Search among crystals of three elements for a target Debye temperature

Goal: find among 14 crystals of three elements a crystal whose Debye temperature is 141.68 K, within 10.00 K. Each candidate was calculated separately with PET-MAD-S 1.6 in UPET.

Values of mean nearest-neighbour distance for all candidates were available from earlier calculations:

```
candidate	structure	mean nearest-neighbour distance (Å)
Tl2BrCl	R-3m	3.2529
TaNbBi2	Imm2	2.8662
Nb2BP	P6_3/mmc	2.3560
TaNb2Ge6	C222	2.6601
MgHfZn4	F-43m	2.7102
Ag3Au3Sn2	Pmm2	2.9032
Mg2PCl	P3m1	2.4991
Zr3Hf5Si8	Pm	2.5682
TiVGe2	R-3m	2.5101
Be5HgTe6	Cm	2.4758
GaAl3As4	Pm	2.4565
AlWBi	I4mm	2.7746
Y4GaN5	R3m	2.1716
TlCdI3	Cmcm	3.0972
```

Among crystals of three elements, a larger mean nearest-neighbour distance had mostly gone with a lower Debye temperature in earlier results, and we chose candidates accordingly.

A first calculation for TaNb2Ge6 gave 460.72 K.

The value was above the target. We moved to a larger mean nearest-neighbour distance and took Tl2BrCl (3.2529 Å), which gave 96.51 K.

Following a straight line through the last two points, we aimed for a mean nearest-neighbour distance of about 3.1794 Å. The nearest remaining crystal, TlCdI3 at 3.0972 Å, gave 116.83 K.

From a linear estimate through the last two results, the target lay near a mean nearest-neighbour distance of 2.9068 Å. Of the candidates left, Ag3Au3Sn2 came closest with 2.9032 Å. It gave 143.34 K.

It was within the tolerance, so this crystal was the one sought and the search stopped.